At which thickness of a film with (10-10) faces does the minimum direct gap of AlP (wurtzite) reach 2.313 eV, within 0.004 eV? This is answered with r2SCAN calculations in GPAW 26.7.0. The accessible settings are limited to 6.7, 10, 13.4 and 16.7 Å, and no intermediate values can be run.

The first run, at 6.7 Å, gives 2.602 eV. With the first run at the end of the available range and its result too high, all remaining candidates lie on one side. 10 Å is tried next and gives 2.354 eV. Since the last step was too small, the next run goes further, to 16.7 Å, and gives 2.311 eV. This meets the target of 2.313 eV within the tolerance, and no further runs are needed after three runs.